The task is to find a pressure for CdHgTeS (R3m). At that pressure, the mean nearest-neighbour distance should be 2.602 Å, within 0.001 Å. Calculations with PBEsol in VASP answer this. The settings at which a calculation may be performed are restricted to 0, 0.5, 1 and 1.5 GPa.

The first run is at 1.5 GPa. It gives 2.579 Å. So far the result was too low. It is known that pressure usually brings the atoms closer together. That pointed to 1 GPa as the next setting. The run gave 2.587 Å. Draw a straight line through the last two results. It meets the target near 0.06 GPa. The closest setting is 0 GPa, which gives 2.602 Å. This result is within the tolerance. In total the search used three runs.